### Finding the pressure that gives HfRuPb2O6 (P4/mmm) a prescribed density

For HfRuPb2O6 (P4/mmm), the density depends on the pressure. The aim is to find the setting that gives 9.76 g/cm³ within a tolerance of 0.02 g/cm³, and MACE-MPA-0 calculations in MACE are used for this. Calculations can be carried out at the following settings only: 0, 3, 6 and 9 GPa.

The search is begun at 9 GPa, where 10.07 g/cm³ is found.

It is known that pressure raises the density. With the current value too high, the setting is therefore moved to 6 GPa, and 9.91 g/cm³ is obtained.

A straight line through the last two runs reaches the target at about 3.2 GPa. The nearest available setting is 3 GPa, which gives 9.75 g/cm³.

The result agrees with the target within the tolerance, so the search is stopped after three runs.